Nb2CN (Pm): finding the biaxial strain in the (100) plane that gives the wanted density

I wanted the biaxial strain in the (100) plane at which Nb2CN (Pm) has a density of 8.009 g/cm³, to within 0.020 g/cm³. To find it, I ran r2SCAN in the unnamed code. The only settings available for runs are -3, -2, -1 and 0 %.

At 0 % the result is 7.953 g/cm³. The result so far is too low. Since stretching a crystal usually lowers its density, I moved to −2 %, which gives 8.153 g/cm³. From a linear estimate over the last two runs, the target should be near −0.6 %. The nearest setting I can use is −1 %: 8.053 g/cm³. I stopped here without a setting that works. The neighbours −1 % and 0 % give results on either side of 8.009 g/cm³, and neither falls within the tolerance. −1 % comes closest with 8.053 g/cm³. Interpolating linearly between them gives about −0.6 %.